We search 12 crystals that contain tantalum for one with a formation energy of -0.5929 eV/atom within 0.1000 eV/atom, calculating formation energy with SCAN in VASP 6.6.1 for one candidate at a time. Previously calculated mean nearest-neighbour distances for all candidates are as follows.

```
candidate    structure  mean nearest-neighbour distance (Å)
Ta3GeSn2          P3m1                                 2.69
TiTaVSi6            P2                                 2.51
Ta2WMoSi8         Cmm2                                 2.62
TaMoN2           P-6m2                                 2.20
TaRh            P4/nmm                                 2.59
TaPt            P4/nmm                                 2.67
HfTaRu4Si4      P4/mmm                                 2.44
ZrTaCo4Si4        Cmmm                                 2.32
ZrTaMoSi6           P2                                 2.55
TaVO5           Pmn2_1                                 1.78
Ta3Ni       Cu3Au type                                 2.82
TaNbO5          Pmn2_1                                 1.86
```

Previous results for crystals that contain tantalum establish a tendency for the formation energy to be higher where the mean nearest-neighbour distance is larger. The search makes use of this.

Starting with TiTaVSi6, the formation energy is -0.4546 eV/atom. The next candidate, HfTaRu4Si4, has a smaller mean nearest-neighbour distance of 2.44 Å, chosen because the last result was too high. Its result is -0.5661 eV/atom. As this result lies within tolerance of the target value, this crystal is the one sought.